For MnFeNi9Pt (Amm2), the goal is a density of 10.05 g/cm³, with a tolerance of 0.01 g/cm³. The setting to vary is the strain along [100] under uniaxial stress, and each run is a PET-OMat-S calculation in UPET. The available runs cover 0, +1.5, +3 and +4.5 % and nothing in between.

At +4.5 %, the first calculation yields 9.91 g/cm³. The value so far is too low. Since stretching a crystal usually lowers its density, the next setting to try is +3 %, which gives 9.96 g/cm³. A linear estimate based on the last two runs lands at about +0.3 %, so the next run uses 0 %, the nearest available setting. It gives 10.05 g/cm³. This result falls inside the tolerance, and the search stops here.